Searching crystals of two elements for a chosen maximum zone-centre phonon frequency without LO shift

The question is which of 12 crystals of two elements has a maximum zone-centre phonon frequency without LO shift of 680 cm⁻¹, within 20 cm⁻¹. The maximum zone-centre phonon frequency without LO shift is calculated for one candidate at a time with PBE in the unnamed code.

Earlier calculations provide the volume per atom for all candidates. The table gives them.

| candidate | structure | volume per atom (Å³) |
|---|---|---|
| BaTe | rock salt | 44.072 |
| ZnS | P3m1 | 20.168 |
| Hf3Ge2 | P6_3/mmc | 22.618 |
| Mg3Bi2 | P-3m1 | 28.631 |
| ZnPb | Pmma | 25.294 |
| RuO2 | rutile | 10.636 |
| MnS | NiAs type | 16.128 |
| SiGe3 | R-3m | 22.886 |
| ZrSi2 | I4/mmm | 16.515 |
| NiSb | NiAs type | 17.654 |
| Ge3C | C2/m | 17.425 |
| Al2O3 | R-3c | 8.761 |

The choice of candidate follows a rule for crystals of two elements. In earlier results, a larger volume per atom mostly came with a lower maximum zone-centre phonon frequency without LO shift. The first candidate is ZrSi2. Its maximum zone-centre phonon frequency without LO shift comes out as 278 cm⁻¹. A result that is too low calls for a smaller volume per atom. The candidate Al2O3 has 8.761 Å³. It yields 718 cm⁻¹. If the last two results are joined by a straight line, the target corresponds to a volume per atom of roughly 9.431 Å³. Among those not yet calculated, RuO2 (10.636 Å³) is nearest, and the result is 679 cm⁻¹. This crystal meets the target of 680 cm⁻¹. The search ends here.